At which pressure does the lattice parameter c of WMo3N4 (P6_3mc) reach 5.6501 Å, within 0.0010 Å? We answer this with r2SCAN+SOC calculations in the unnamed code. The setting must come from the list 0, 2.5, 5 and 7.5 GPa, as these are the only values at which a run is possible.

A first calculation at 0 GPa returns 5.6655 Å. The value so far is too high. Since pressure usually shortens the lattice parameters, the next run moves to 2.5 GPa, which gives 5.6575 Å.

A straight line through the two latest runs meets the target near 4.8 GPa. The closest setting on offer is 5 GPa. It returns 5.6496 Å. The result is close enough to the target of 5.6501 Å, so no further run is needed.